**Which of the crystals that contain oxygen has the desired elastic constant C12?**

The task is to find, among 11 crystals that contain oxygen, one whose elastic constant C12 equals 141 GPa to within 4 GPa. Candidates are calculated one after another with MACE-MPA-0, using MACE. Previous calculations have established the volume per atom of all the candidates, which are summarised in the table below.

| candidate | structure | volume per atom (Å³) |
|---|---|---|
| Sr2GaAgO4 | P4/mmm | 15.94 |
| ScGa3B4O12 | R32 | 9.64 |
| Sn2Sb2O7 | Fd-3m | 13.59 |
| BaSc2SnO6 | R3 | 13.93 |
| SrZrO3 | cubic perovskite | 14.78 |
| NaScTa2O6 | Fm-3m | 12.64 |
| Ce2CoO4 | I4/mmm | 13.27 |
| Zr2HfTaO8 | I-42m | 11.44 |
| Al2SiSnO6 | R3 | 10.21 |
| Y3Sc2In3O12 | R3 | 13.53 |
| La3YCl4O4 | I4mm | 19.13 |

In crystals that contain oxygen, as earlier calculations show, a larger volume per atom mostly coincides with a lower elastic constant C12. The search takes this tendency as its guide.

For Ce2CoO4, the first crystal examined, the result is 52 GPa. With the value below the target, ScGa3B4O12 is chosen for its smaller volume per atom of 9.64 Å³. Its result is 180 GPa. A linear estimate from the last two results gives a volume per atom of about 10.75 Å³. Al2SiSnO6 is nearest among those left. Its volume per atom is 10.21 Å³, and it gives 143 GPa. This is the crystal the search was meant to find, and it took three runs to reach it.